Which of 10 crystals that contain nickel has a maximum zone-centre phonon frequency without LO shift of 322.17 cm⁻¹, within 3.00 cm⁻¹? Candidates are calculated one by one with EAM in LAMMPS.

Mean nearest-neighbour distance of the candidates, from earlier calculations:

| candidate | structure | mean nearest-neighbour distance (Å) |
|---|---|---|
| Co3NiPt | P3m1 | 2.3724 |
| FeNi2Au | R-3m | 2.5477 |
| FeNiPt2 | Pmmm | 2.6038 |
| Fe4Co5Ni | Cmmm | 2.4452 |
| Al2Ni | CdI2 type | 2.5024 |
| Fe2CoNi2Pd3 | Amm2 | 2.5952 |
| Al2CoNi | Cmcm | 2.4430 |
| CoNi2Cu | P3m1 | 2.5015 |
| CoNiCu2 | Imm2 | 2.5146 |
| Fe2CoNi2 | R3m | 2.5075 |

Guide for the selection: in earlier results for crystals that contain nickel, mean nearest-neighbour distances and maximum zone-centre phonon frequencies without LO shift mostly move in opposite directions.

Starting with FeNi2Au, the maximum zone-centre phonon frequency without LO shift comes out as 268.32 cm⁻¹. Result too low. Next candidate Fe4Co5Ni, mean nearest-neighbour distance 2.4452 Å, smaller than before. Result 320.71 cm⁻¹. Search closed. Fe4Co5Ni reaches 320.71 cm⁻¹ against a target of 322.17 cm⁻¹.